Calculations with PBEsol in VASP 6.6.1 are made one candidate at a time to find which of 9 films that contain gallium has a surface energy of 0.419 J/m², within 0.020 J/m².

For each candidate, the mean nearest-neighbour distance from previous calculations is given in the table below.

\begin{tabular}{lrrr}
\hline
candidate & crystal structure & film & mean nearest-neighbour distance (Å) \\
\hline
Sc2GaN3(010) & Immm & 4.5 Å & 2.120 \\
Ga3Sb2P(11-20) & P3m1 & 6.3 Å & 2.497 \\
AlGaInN3(010) & Cm & 14.7 Å & 1.922 \\
Ga3AsP2(100) & I-4m2 & 7.8 Å & 2.351 \\
Al4GaSb2As3(11-20) & R3m & 6.2 Å & 2.513 \\
GaIn2Sb3(11-20) & P3m1 & 4.5 Å & 2.701 \\
GaSb(10-10) & wurtzite & 3.7 Å & 2.618 \\
AlGaO3(100) & C2/m & 11.7 Å & 1.844 \\
Al3GaBiAs3(11-20) & R3m & 4.1 Å & 2.445 \\
\hline
\end{tabular}

Earlier results for films that contain gallium show that a larger mean nearest-neighbour distance mostly comes with a lower surface energy. This trend guides the choice of candidates.

For Sc2GaN3(010), the first candidate, the surface energy comes out as 0.990 J/m². With the result too high, the search turns to a larger mean nearest-neighbour distance. Al4GaSb2As3(11-20), with 2.513 Å, gives 0.688 J/m². The value lies above the target, so GaIn2Sb3(11-20), whose mean nearest-neighbour distance is larger at 2.701 Å, is calculated next. It gives 0.388 J/m². A straight line through the last two results puts the target at a mean nearest-neighbour distance of about 2.682 Å. Of the remaining candidates, GaSb(10-10) comes nearest (2.618 Å) and gives 0.431 J/m². This lies inside the tolerance, which identifies this crystal as the one sought.